### Searching among point defects in crystals that contain antimony for a chosen change in volume per atom

Which of 12 point defects in crystals that contain antimony has a change in volume per atom of -2.155 %, to within 0.200 %? To find out, the change in volume per atom is calculated for one candidate at a time with revTPSS in VASP 6.6.1.

For each candidate, the distance to the site's neighbours has already been calculated. Those values are as follows.

```
candidate	crystal structure	defect	mean distance to neighbours (Å)
GeSnSb2	R3m	25% Se	2.7603
CdSb2O6	P-31m	As-doped, cell of 27 atoms	1.8730
GaInSbAs	P3m1	Pb-doped, cell of 32 atoms	2.8521
Ga5Sb2As2P	Imm2	20% Pb	2.9782
Rb3Au3Sb2	R-3m	Pb-doped, cell of 32 atoms	3.1427
CsHgSb	P6_3/mmc	Te-doped, cell of 24 atoms	3.0279
GaInSb2	R3m	14.3% Zn, −1.5% biaxial strain in the (0001) plane	2.5999
InAlSb2	P3m1	Ge-doped, −1% biaxial strain in the (0001) plane, cell of 36 atoms	2.7378
Al5InSb6	C222	Hg-doped, cell of 24 atoms	2.7892
Ga3In3Sb4P2	C222	Sn-doped, cell of 24 atoms	2.8160
Al2Ga3Sb4As	Imm2	25% Se	2.5315
AlGa3InSb5	R3m	Sn-doped, cell of 30 atoms	2.7033
```

For point defects in crystals that contain antimony, past results indicate that the distance to the site's neighbours and the change in volume per atom tend to rise together. A larger distance to the site's neighbours therefore points to a larger change in volume per atom, which informs the next choice. For Ga5Sb2As2P with 20% Pb, the first crystal calculated, the change in volume per atom is 5.944 %. That is too high, so the next candidate should have a smaller distance to the site's neighbours: As-doped CdSb2O6, with 1.8730 Å. It gives -2.185 %. With that result, the search has found its crystal, after two runs.